# Finding the right thickness of a film with (311) faces for a target surface energy of Mo (bcc)

For Mo (bcc), which thickness of a film with (311) faces brings the surface energy to 3.474 J/m², give or take 0.010 J/m²? We find out by running PBEsol in CP2K 2026.2. In this set of calculations, runs are possible at 3.8, 4.7, 5.7 and 6.6 Å and nowhere in between.

Starting at 5.7 Å, we obtain 3.512 J/m².

That is too high, and one run cannot tell us which way to go, so we try 4.7 Å next. It gives 3.468 J/m².

That meets the target, so we stop after two runs.